# Setting biaxial strain in the (111) plane so that BeSe (zinc blende) has the wanted volume per atom

Question: at which biaxial strain in the (111) plane does the volume per atom of BeSe (zinc blende) reach 16.09 Å³, within 0.04 Å³? Answered with WC calculations in ABINIT 10.8.3. The available settings are -3, -2, -1 and 0 %, and no runs can be made at other values.

Starting at -1 %, the result is 16.64 Å³. So far the result is too high. Because stretching a crystal usually gives it more volume, the search moves to -2 %. The result there is 16.38 Å³. From a linear estimate, the target lies at about -3.1 %. Running the nearest setting, -3 %: 16.11 Å³. This meets the target within the tolerance, and no further runs are needed.